### Crystals of three elements: selection by minimum direct gap

The minimum direct gap of 12 crystals of three elements is calculated one by one with HSE06@PBE (GPAW) until one reaches 1.8 eV within 0.2 eV. Geometry from a prior relaxation with r2SCAN.

Mean atomic mass is available for every candidate:

| candidate | mean atomic mass (u) |
|---|---|
| Cd2HgF6 (P-3m1) | 60 |
| SrBiO3 (P2_1/c) | 69 |
| Zn2TeS (Cm) | 73 |
| ZrSiO4 (P4/nbm) | 31 |
| InHO2 (Pmn2_1) | 37 |
| Ga2AsP (Pmn2_1) | 61 |
| TaNbO5 (I4mm) | 51 |
| Cd4Te3Se (I-42m) | 114 |
| SrSO3 (P2_1/m) | 34 |
| Si2GeC5 (Cm) | 24 |
| ZrHfO4 (Pban) | 56 |
| AlIn3O6 (R3) | 47 |

For crystals of three elements, earlier results give a trend: where the mean atomic mass is higher, the minimum direct gap is mostly smaller. The choice of candidates follows this. Run 1, Si2GeC5: minimum direct gap 2.7 eV. Above target, so higher mean atomic mass next: InHO2, mean atomic mass 37 u, gives 3.5 eV. Away from the target with InHO2, contrary to what mean atomic mass suggested. Continuing the search. Since the result exceeds the target, Ga2AsP follows, its mean atomic mass being higher at 61 u. The result is 1.9 eV. Accepted as the crystal looked for. Total: three runs.